Problem: find the biaxial strain in its plane for which the maximum zone-centre phonon frequency without LO shift of Ge2SeS (single layer) equals 318 cm⁻¹ within a tolerance of 1 cm⁻¹. Calculations use PBEsol in GPAW. Consider only 0, +1, +2 and +4 %, since runs at any other setting are not possible here.

At +1 %, the calculation yields 315 cm⁻¹. Too low. To learn which way to move, a second run follows at +4 %, giving 323 cm⁻¹. A straight line through the last two runs reaches the target at about +2.1 %. The nearest available setting is +2 %, which gives 318 cm⁻¹. Since this agrees with the target 318 cm⁻¹ within the tolerance, the search stops here.